The question here: at what biaxial strain in the (0001) plane does the in-plane stress of Zr3Si3N8 (R3) reach -8.780 GPa, within 0.700 GPa? We answer it with r2SCAN calculations in VASP 6.6.1. Keep in mind that the runs are limited to -2.4, -1.2, +1.2 and +2.4 %.

Starting at -1.2 %, we obtain -4.059 GPa.

We are too high at the moment. Recall that more stretching needs more tensile stress. Following that, we try -2.4 % next, which gives -8.699 GPa. This lands close enough to -8.780 GPa, and we stop.